A search for a set minimum direct gap across crystals of three elements

We calculate the minimum direct gap of 12 crystals of three elements one by one with PBE in Quantum ESPRESSO until one lands within 0.2 eV of 5.0 eV. A prior PBEsol relaxation fixes the structures used here. The following table gives the mean atomic mass of every candidate.

```
candidate         structure  mean atomic mass (u)
KYF4                   R-3m                 34.00
GaPO4                   I-4                 27.45
NaBrF6                  R-3                 27.11
Al2In3Sb5             I-4m2                100.72
Na5In3O4                 Pm                 43.62
HfSn3O8               I-42m                 55.22
MgCO3                  R-3c                 16.86
ZnCd2Te3              I-4m2                112.17
Al4SeS3                  Pm                 35.38
ZrGeO3     cubic perovskite                 42.37
ZrSi2O6                C222                 27.04
Sc3TaO7              C222_1                 38.89
```

Earlier results show a trend within crystals of three elements. A higher mean atomic mass mostly comes with a smaller minimum direct gap, which points to the next candidate. Starting with Na5In3O4, we obtain 1.1 eV. The value undershoots, so we select ZrSi2O6, whose mean atomic mass of 27.04 u is lower. This gives 5.3 eV. A straight line through the last two results puts the target at a mean atomic mass of about 28.22 u. The closest remaining candidate is GaPO4, at 27.45 u, and it gives 5.1 eV. That value meets the target, which identifies this crystal and ends the search.